The task was to find a crystal with a surface energy of 0.5 J/m², within 0.1 J/m², among 11 films with (001) faces. Calculations used PBE in VASP, one crystal after another. Earlier work had computed the mean nearest-neighbour distance for all candidates. The values follow.

| candidate | crystal structure | film | mean nearest-neighbour distance (Å) |
|---|---|---|---|
| Li2CrO3(001) | C2/c | 7.0 Å | 1.814 |
| MnFe2(001) | Fmmm | 18.1 Å | 2.423 |
| AlCo(001) | P2_13 | 6.9 Å | 2.318 |
| Ti(001) | fcc | 6.2 Å | 2.799 |
| YN(001) | rock salt | 12.3 Å | 2.376 |
| NaSb(001) | P2_1/c | 16.7 Å | 3.064 |
| AgAs2(001) | Pnnm | 6.8 Å | 2.528 |
| LaP(001) | rock salt | 18.1 Å | 2.975 |
| Li3Mg2(001) | C2/m | 8.9 Å | 2.870 |
| HfTiSi4(001) | P2/c | 6.1 Å | 2.510 |
| HfO2(001) | Pnma | 6.5 Å | 2.040 |

The choice followed earlier results for films with (001) faces. In these, the surface energy was mostly lower where the mean nearest-neighbour distance was larger.

YN(001) was calculated first. The surface energy was 1.0 J/m². Too high. The next candidate needed a larger mean nearest-neighbour distance. HfTiSi4(001) had 2.510 Å and gave 1.8 J/m². The value for HfTiSi4(001) went the wrong way. Mean nearest-neighbour distance did not explain everything. We kept searching. Since the result was too high, we chose LaP(001), with a larger mean nearest-neighbour distance (2.975 Å). Its result was 0.6 J/m². That result lay within the tolerance. This was the crystal looked for, found after three runs.